This section searches 15 crystals that contain platinum for a volume per atom of 15.2 Å³, with a tolerance of 0.5 Å³. The volume per atom is calculated for each candidate in turn, with PBE in VASP.

Already available for all candidates is the mean atomic mass, listed here:

| candidate | mean atomic mass (u) |
|---|---|
| PdPt2S3 (Cmc2_1) | 98.8 |
| Ti2ZnPt (P4mm) | 89.0 |
| HfPtSe2S2 (Imm2) | 99.3 |
| CoAuPtSn (F-43m) | 142.4 |
| LaNi2Pt3 (Cmmm) | 140.3 |
| PtBi2 (Pa-3) | 204.3 |
| CdPtSe2 (P-3m1) | 116.4 |
| NiPt3Si4 (Pmc2_1) | 94.5 |
| Mn5Pd3Pt2 (P2/m) | 98.4 |
| CoNi2PtSi8 (P4mm) | 49.7 |
| PdPt (P-3m1) | 150.8 |
| DyCoPt (P6_3/mmc) | 138.8 |
| Au2PdPt12 (C2/m) | 189.4 |
| Pd2Pt2Te2SeS (P3m1) | 121.2 |
| Co4Ni2Cu5Pt (Pmm2) | 72.2 |

The choice is guided by a trend seen in earlier results for crystals that contain platinum: those with a higher mean atomic mass mostly show a larger volume per atom.

1. For the first candidate, NiPt3Si4, the result is 14.6 Å³.
2. That is too low, so a crystal with a higher mean atomic mass comes next: HfPtSe2S2, whose mean atomic mass is 99.3 u. It gives 23.0 Å³.
3. Since the value is too high, the search turns to a lower mean atomic mass, choosing Mn5Pd3Pt2 (98.4 u). It gives 15.2 Å³.

With this result the target is met, and the search among the crystals is complete.